Screening crystals that contain vanadium for a target longitudinal speed of sound

The target is a longitudinal speed of sound of 6.3 km/s within 0.1 km/s. Candidates are 15 crystals that contain vanadium, calculated successively with MACE-MPA-0 in MACE.

The volume per atom of each candidate is known from earlier calculations, as listed below.

| candidate | structure | volume per atom (Å³) |
|---|---|---|
| SrVNiAs2 | I-4m2 | 19.97 |
| VPbB2O6 | R-3 | 11.60 |
| VRuN2 | P-6m2 | 9.20 |
| Hf3VN4 | Pmmm | 11.13 |
| TiVN2 | P-3m1 | 9.29 |
| V12Ga3Si | Fm-3 | 13.36 |
| Zr2VN3 | I4/mmm | 11.37 |
| NbVCN | P3m1 | 10.12 |
| Hf2Ti2VN5 | C2/m | 10.42 |
| V2CoRuSi2 | Pmn2_1 | 12.91 |
| TaVSi2 | R-3m | 15.08 |
| Nb2VCN2 | P-6m2 | 10.45 |
| TaVBe2Ga2 | P-6m2 | 12.73 |
| VW2Ge6 | C2/m | 15.25 |
| TiTaV2O8 | Pm | 11.11 |

Among crystals that contain vanadium, a larger volume per atom has mostly gone with a lower longitudinal speed of sound in earlier results, and this guides the search. The calculation begins with VRuN2 and yields 7.7 km/s. Too high. A larger volume per atom is needed, so VPbB2O6 (volume per atom 11.60 Å³) is calculated, giving 5.3 km/s. A straight line through the last two results puts the target at a volume per atom of about 10.60 Å³. Of the remaining candidates, Nb2VCN2 (10.45 Å³) comes nearest and gives 7.6 km/s. The linear estimate is a volume per atom of about 11.10 Å³. TiTaV2O8, whose volume per atom is 11.11 Å³, comes nearest and gives 6.3 km/s. The search stops here: this is the crystal sought.